Calculations with PBEsol in VASP 6.6.1 are used to establish the pressure that gives GeO2 (rutile) a static permittivity of 13.5, to within 0.1. The available settings are restricted to 0, 2.5, 5, 7.5 and 10 GPa.

The first run, at 0 GPa, gives 13.9.

At the outermost setting used in the first run, the value came out too high, which leaves only the settings on one side. Of these, 2.5 GPa is taken next and gives 13.5. The result agrees with the target, 13.5, to within the tolerance. The search is therefore stopped.